# Reaching a chosen phonon-limited electron mobility at 300 K in SiC (zinc blende) by adjusting the shear strain between [110] and [001]

Using VASP at the r2SCAN level, we search for the shear strain between [110] and [001] that brings the phonon-limited electron mobility at 300 K of SiC (zinc blende) to 2156.54 cm²/(V s) within 3.00 cm²/(V s). The mobility also draws on other calculations: HSE06 bands from VASP, and GGA electron–phonon couplings from Quantum ESPRESSO. Within this study, simulations are restricted to 0, +0.75, +1.5 and +2.25 %.

The first run, at 0 %, gives 2164.08 cm²/(V s). Here the first setting, taken from one end of the range, gave too high a result. Consequently, the search moves to +1.5 %, which gives 2132.04 cm²/(V s). The target lies between the results at 0 % and +1.5 %, so +0.75 % is next. It gives 2157.03 cm²/(V s). This meets the target: at +0.75 %, the value is 2157.03 cm²/(V s), after three runs. The interpolated setting for exactly 2156.54 cm²/(V s) is about +0.765 %.